The task is to find the strain along [001] under uniaxial stress at which the mean nearest-neighbour distance of TaNbCo6 (P4/mmm) reaches 2.553 Å, within 0.001 Å. We answer it with PBE calculations in VASP 6.6.1. Calculations are available only at 0, +0.8, +1.6 and +2.4 %, so the answer has to be chosen from among these settings.

The first run, at +0.8 %, gives 2.561 Å. Since the result is too high and a single point gives no direction, a second run at 0 % is needed. It yields 2.567 Å.

A linear estimate based on the last two runs gives about +1.87 %. The nearest possible setting, +1.6 %, yields 2.555 Å. We are closer but not yet there, so the next run goes further, to +2.4 %, and gives 2.549 Å. Since no further setting lies between +1.6 % and +2.4 %, and neither of their results is within the tolerance of the target, no setting satisfies the condition. The closest is +1.6 %, which gives 2.555 Å. Linear interpolation between the two results suggests that 2.553 Å would be met at about +1.87 %.